### Films that contain indium screened by electron affinity

The target was an electron affinity of 3.6 eV, within 0.1 eV, among 8 films that contain indium. Each candidate was calculated separately with PBE+D4 in CP2K. Structural relaxation had been carried out earlier with a different method, PBEsol.

Values of the band gap, taken from earlier calculations, were available for all candidates and are listed below.

```
candidate	crystal structure	film	band gap (eV)
InAs(110)	zinc blende	6.5 Å	0.40
InP(110)	zinc blende	14.5 Å	1.08
GaInAs2(100)	–	12 Å, As at the surface	0.93
In2AsN(11-20)	P3m1	3.9 Å	1.42
Ga3In3As5N(100)	–	12 Å, N at the surface	0.65
GaIn2As2N(100)	Imm2	5.8 Å	0.67
Ga2InSb2As(11-20)	P3m1	4.3 Å	1.15
GaIn4As5(11-20)	R3m	8.5 Å	0.96
```

Among films that contain indium, a larger band gap had mostly gone with a smaller electron affinity in earlier results, and the candidates were chosen accordingly.

1. Calculation began with GaIn4As5(11-20), whose electron affinity came out at 3.8 eV.
2. This was too high, so a crystal with a larger band gap came next: Ga2InSb2As(11-20), with 1.15 eV. It gave 3.6 eV.

With this result, the crystal that had been sought was found after two runs.